The task is to find, among 11 crystals that contain indium, one whose band gap is 0.633 eV within 0.100 eV. Calculations use mBJ in VASP 6.6.1, one crystal at a time. Structural relaxation used a different method, r2SCAN.

Each candidate's mean atomic mass is known beforehand, as listed below.

| candidate | structure | mean atomic mass (u) |
|---|---|---|
| AlInAsP | Pm | 61.92 |
| AlIn3SbAsP2 | Cm | 78.76 |
| Zn4AlInO7 | P6_3/mmc | 39.64 |
| Y3In4N7 | C2/m | 58.86 |
| InTl3S4 | I422 | 107.03 |
| Al5InN6 | Cm | 27.81 |
| Sc2GaInO6 | R3 | 37.04 |
| Al2Ga3InN6 | Cm | 38.50 |
| AlIn2Sb3 | Pm | 103.65 |
| GaIn3As4 | P-43m | 89.23 |
| Sc2AlInN4 | Cmmm | 35.97 |

The choice is guided by earlier results for crystals that contain indium: where the mean atomic mass is higher, the band gap is mostly smaller.

Calculated first, Zn4AlInO7 has a band gap of 2.928 eV. That is too high, so a crystal with a higher mean atomic mass is next: GaIn3As4, at 89.23 u. It gives 0.705 eV. That matches the target of 0.633 eV, so this is the crystal sought. The search ends after two runs.